We look for a work function of 5.16 eV, within 0.02 eV, among 8 films with (101) faces that contain platinum. Each candidate is calculated in turn with PBE in VASP 6.6.1.

The table below collects the mean nearest-neighbour distance for every candidate, as found in earlier calculations.

| candidate | crystal structure | film | mean nearest-neighbour distance (Å) |
|---|---|---|---|
| Al10Cu3Pt2(101) | – | 10 Å, Pt at the surface | 2.5007 |
| Ni2Pd3Pt5(101) | – | 11 Å, Ni at the surface | 2.6790 |
| Pd3Pt5Rh2(101) | – | 11 Å, Rh at the surface | 2.7501 |
| Au2Pd3Pt5(101) | – | 11 Å, Au at the surface | 2.7565 |
| FeNi2Pt(101) | – | 8 Å, Pt at the surface | 2.5045 |
| PdPt(101) | – | 11 Å, Pd at the surface | 2.7667 |
| Pt2Si(101) | I4/mmm | 9.8 Å | 2.4191 |
| CoPt(101) | P4/mmm | 8.7 Å | 2.5669 |

The choice is guided by a trend seen earlier for films with (101) faces that contain platinum. Those with a larger mean nearest-neighbour distance mostly show a larger work function.

First calculated: Al10Cu3Pt2(101), giving 4.59 eV. Since the value lies below the target, we take Au2Pd3Pt5(101), whose mean nearest-neighbour distance is larger at 2.7565 Å. Its result is 5.49 eV. From the last two results, a straight line meets the target at a mean nearest-neighbour distance of roughly 2.6627 Å. Among those left, Ni2Pd3Pt5(101) is nearest with 2.6790 Å, and its result is 5.31 eV. That is above the target, so the next candidate has a smaller mean nearest-neighbour distance: CoPt(101), at 2.5669 Å. It gives 5.17 eV. So this crystal meets the target 5.16 eV, and no further candidates need to be checked.